The target is a mean nearest-neighbour distance of 1.927 Å (within 0.001 Å) for ScAlGa4N6 (Cm). Calculations with PET-MAD-S 1.6 in UPET 0.3.1 locate the required strain along [001] under uniaxial stress. We considered exclusively the values -3.6, -2.4, -1.2 and 0 %.

Initially, at 0 %, the value is 1.937 Å. The value so far is too high. Since stretching a crystal usually moves its atoms apart, the next run uses -1.2 % and gives 1.933 Å. The last step went the right way but not far enough, so -3.6 % is next. It gives 1.927 Å. This value is within the tolerance, and the search stops here after three runs.